### Finding the pressure that gives Rb2KNb3O9 (P3m1) a chosen reflectance at 589 nm

Calculations with PBEsol in VASP are used to find the pressure at which the reflectance at 589 nm of Rb2KNb3O9 (P3m1) comes to 21.32 %, within 0.10 %. Only the settings 0, 3, 6 and 12 GPa are available for runs.

At 0 GPa, the first run yields 19.82 %.

The search began at the edge of the available settings, where the result came out too low. This leaves one direction open, and the run with 6 GPa gives 21.33 %. This is close enough to the target to fall within the tolerance, and the search finishes with two runs.